**Setting the pressure for a given lattice parameter c of MgO (wurtzite)**

The lattice parameter c of MgO (wurtzite) is to be brought to 4.187 Å, within 0.006 Å, by choice of the pressure. Runs at several settings are calculated with PET-OMAD-S in UPET 0.3.1. Runs can be performed at the following settings only: 0, 1.5, 3, 4.5 and 6 GPa.

A starting run at 0 GPa yields 5.041 Å.

Because pressure usually shortens the lattice parameters, a value that is too high indicates on which side the next setting should lie. The setting 1.5 GPa was taken and yielded 4.183 Å.

This result is accepted, as it falls within the tolerance of the target. The search required two runs.